The task here is to find the thickness of a film with (100) faces that brings the surface energy of IrRu3 (Imm2) to 3.790 J/m², with a tolerance of 0.004 J/m². The answer comes from calculations with PBEsol using GPAW. Calculations are available only at the following settings: 4, 5.4, 6.7 and 8.1 Å.

Our starting point is 8.1 Å, which gives 3.873 J/m². Since the first run already sat at one end of the range of settings and its value was too high, the remaining candidates all lie on one side of it. Of these, 5.4 Å comes next, and it gives 3.790 J/m². At 5.4 Å we obtain 3.790 J/m², which meets the target. In total the search needed two runs.